# SrScIr4 (F-43m): adjusting biaxial strain in the (001) plane to reach a required volume per atom

At which biaxial strain in the (001) plane does the volume per atom of SrScIr4 (F-43m) reach 17.837 Å³, within 0.030 Å³? This is answered by calculations with PBEsol in VASP 6.6.1. For this question, the available settings are 0, +1.5, +3 and +4.5 % only.

At 0 %, the starting point, the result is 17.504 Å³. The current value is too low, and stretching a crystal usually gives it more volume. Accordingly, +1.5 % is chosen next. It gives 17.676 Å³. The last two results, joined by a straight line, meet the target at about +2.9 %. At +3 %, the available setting closest to this, the result is 17.841 Å³. Since this value is within the tolerance, no further run is needed. In total, the search took three runs.